# Thickness of a film with (110) faces required for a target ionisation energy in CuInS2 (I-42d)

The question is which thickness of a film with (110) faces brings the ionisation energy of CuInS2 (I-42d) to 5.262 eV, within 0.020 eV. Calculations with PBE in CP2K 2026.2 answer it. The available settings are limited to 3.9, 5.9, 7.9 and 9.9 Å.

At 3.9 Å the result is 5.482 eV. Run one sat at the edge of the available settings and came out too high. With one side left to search, 7.9 Å is next. Result: 5.128 eV.

The results at 3.9 Å and 7.9 Å enclose the target, so 5.9 Å, which lies between them, is tried next. Result: 5.258 eV. This is within tolerance. The search ends.